The task is to find the pressure at which TiNb3O8 (Immm) has a mean nearest-neighbour distance of 1.979 Å, to within 0.005 Å. Calculations with PET-OMat-S, performed in UPET, provide the answer. Runs are available at 0, 4, 8 and 16 GPa and at no other settings.

Starting at 0 GPa, the value comes out as 2.018 Å. It is known that pressure usually brings the atoms closer together. With the present value too high, the search therefore continues with 4 GPa, and the result is 2.003 Å. A straight line through the last two runs reaches the target at about 10.4 GPa. The nearest available setting is 8 GPa, which gives 1.990 Å. The value moved toward the target without reaching it. Continuing in the same direction, 16 GPa gives 1.965 Å. No available setting meets the tolerance. The target of 1.979 Å falls between the results for the neighbouring settings 8 GPa and 16 GPa, and the closest result is that of 8 GPa, namely 1.990 Å. Linear interpolation between the two places the target at about 11.5 GPa.